Using optB88-vdW in CP2K, I calculate the volume per atom of 12 crystals that contain magnesium one by one until one comes to 15.1 Å³, within 0.6 Å³. The following table gives the known mean atomic mass of every candidate.

```
candidate,structure,mean atomic mass (u)
MgZn3Te4,P3m1,91.36
MgBrF,P6_3/mmc,41.07
BaMg2Si2,I4/mmm,48.42
MgAg,CsCl type,66.09
MgAg2,C2/c,80.02
BaMg2As2,P-3m1,67.16
MgSc,CsCl type,34.63
MgO,P4/mmm,20.15
MgGeN2,R3m,31.24
MgPd,CsCl type,65.36
MgO2,Pa-3,18.77
MgAl,R-3m,25.64
```

Earlier results for crystals that contain magnesium show that those with a higher mean atomic mass mostly have a larger volume per atom. I use this to choose the next candidate. My first calculation is for MgO2, which gives 9.8 Å³. Too low. The next candidate should have a higher mean atomic mass, so I pick MgSc (34.63 u), which gives 23.2 Å³. By a straight line through the two latest results, the target should lie at a mean atomic mass near 25.04 u. The remaining crystal closest to this is MgAl (25.64 u). Its result is 19.9 Å³. Too high. The next candidate should have a lower mean atomic mass, so I pick MgO (20.15 u), which gives 15.8 Å³. After four runs, I have not found the crystal I am looking for. The results so far and the rule that guided the search put its mean atomic mass between 18.77 u and 20.15 u, but none of the candidates I have not yet tried falls in that range. The closest result was for MgO, at 15.8 Å³.